Which of 15 barium vacancies has a defect formation energy of 9.21 eV, within 0.40 eV? To answer this, we calculated the defect formation energy of the candidates one at a time, with PBEsol in Quantum ESPRESSO 7.5. The table below lists the outward shift of the neighbours of the candidates, taken from calculations carried out earlier.

```
candidate   crystal structure                                       defect  mean outward shift of neighbours (Å)
Ba3CdF8                    Pm   Ba vacancy (site 1 of 3), cell of 23 atoms                                  0.22
Ba2Mg                  I4/mcm                 Ba vacancy, cell of 23 atoms                                 −0.05
Ba2ZrTiO6               Fm-3m                 Ba vacancy, cell of 29 atoms                                  0.05
BaSi2                  P6/mmm                 Ba vacancy, cell of 35 atoms                                  0.01
BaSrMn2O6            P6_3/mmc                 Ba vacancy, cell of 39 atoms                                  0.01
BaCaGe2O6              P4/mmm                 Ba vacancy, cell of 39 atoms                                  0.05
BaTi2Sb2S              P4/mmm                 Ba vacancy, cell of 23 atoms                                 −0.09
Ba2CuBrO2                R-3m                 Ba vacancy, cell of 23 atoms                                  0.40
BaPd2As2               P4/mmm                 Ba vacancy, cell of 29 atoms                                 −0.01
BaCl2                    Pnma                 Ba vacancy, cell of 23 atoms                                 −0.04
Ba2ZnGe2O7            P-42_1m                 Ba vacancy, cell of 23 atoms                                  0.22
BaS3                  P-42_1m                 Ba vacancy, cell of 31 atoms                                  0.02
Ba2TiNbO6              P4/mmm                 Ba vacancy, cell of 29 atoms                                  0.04
Ba3TiMoO8                 R3m  Ba vacancy (10-fold site), cell of 25 atoms                                  0.03
BaMnO3               P6_3/mmc   Ba vacancy (site 2 of 2), cell of 39 atoms                                  0.02
```

Among barium vacancies, a larger outward shift of the neighbours has generally gone together with a higher defect formation energy in earlier results, so the search was steered accordingly.

1. Our starting point was the Ba vacancy in BaSrMn2O6, for which the calculation gave 7.76 eV.
2. Since the value lay below the target, the next candidate was the Ba vacancy in Ba2ZrTiO6, which has a larger outward shift of the neighbours of 0.05 Å, and its calculation returned 8.95 eV.

That matches the target of 9.21 eV, and the search was complete.